The question for this entry: which of 11 films that contain manganese has a maximum atomic spin moment of 2.81 μB, within 0.08 μB? We calculate the maximum atomic spin moment with RPBE in VASP, one candidate at a time. The crystal structures were relaxed beforehand with PBE, not with the method used for these values.

Earlier calculations give the density of states near the Fermi level for each candidate, as listed below.

| candidate | crystal structure | film | DOS within 0.2 eV of the Fermi level (states/eV per atom) |
|---|---|---|---|
| MnPt3(111) | Cu3Au type | 11.3 Å | 0.893 |
| MnFeTe2(11-20) | P-3m1 | 8.3 Å | 0.998 |
| Mn3SbP2(001) | – | 9 Å, Sb at the surface | 0.644 |
| MnAlAu2(110) | Heusler | 4.5 Å | 0.486 |
| MnP(001) | – | 9 Å, P at the surface | 0.616 |
| MnZnPd2(110) | Pmmm | 9.0 Å | 0.391 |
| MgMnGe(100) | P4/nmm | 3.9 Å | 0.669 |
| Nb5Mn3Fe2(010) | – | 11 Å, Fe at the surface | 1.015 |
| Mn3BP2(001) | – | 9 Å, B at the surface | 0.763 |
| Nb5V2Mn3(010) | – | 11 Å, V at the surface | 1.093 |
| Mn3AsP2(001) | – | 9 Å, As at the surface | 0.691 |

For films that contain manganese, earlier results show a maximum atomic spin moment that is mostly smaller where the density of states near the Fermi level is higher. We let this guide which candidate to try.

We begin with MnZnPd2(110) and obtain 4.05 μB.

Too high. The next candidate is Mn3AsP2(001), with a higher density of states near the Fermi level of 0.691 states/eV per atom, and it gives 2.57 μB.

A straight line through the last two results puts the target at a density of states near the Fermi level of about 0.642 states/eV per atom. Of the candidates left, Mn3SbP2(001) comes nearest (0.644 states/eV per atom), and it gives 2.76 μB.

This is within the tolerance, so the search ends with this crystal after three runs.